This section reports on a search for the strain along [110] under uniaxial stress at which Ca3Hf3Al2C2 (P-4m2) attains a volume per atom of 20.316 Å³, with a tolerance of 0.008 Å³. All runs use MACE-MPA-0 in MACE. Only the settings -0.5, 0, +0.5 and +1 % are open to calculation in the present work.

The initial run was made at 0 % and produced 20.263 Å³. It is established that stretching a crystal usually gives it more volume. Given that the value so far is too low, the next setting to examine is +0.5 %, and its result is 20.319 Å³. This lies within the tolerance of the target, and the search is concluded after two runs.